**Finding the pressure at which Rb2O (antifluorite) has the wanted volume per atom**

At which pressure does Rb2O (antifluorite) reach a volume per atom of 25.268 Å³, within 0.080 Å³? We settle this with HSE06 calculations done in the unnamed code. The setup allows runs at 0, 0.5, 1, 1.5 and 2 GPa only, and nothing in between.

The first run, at 0 GPa, gives 25.900 Å³. Our current value was too high. Physics helps here: pressure lowers the volume per atom. That fixes the side of the next setting, 0.5 GPa, and the run there gave 25.436 Å³.

The direction was right, but the step was too short. At 1 GPa, further along, the result is 25.014 Å³. We stopped here with no setting inside the tolerance. The results for 0.5 GPa and 1 GPa, two neighbouring settings, lie on either side of 25.268 Å³. The closest is 0.5 GPa with 25.436 Å³, and a straight line between the two points reaches the target near 0.70 GPa.

The table below lists all runs described above, in the order in which they were made.

```
pressure (GPa)  volume per atom (Å³)
0                             25.900
0.5                           25.436
1                             25.014
```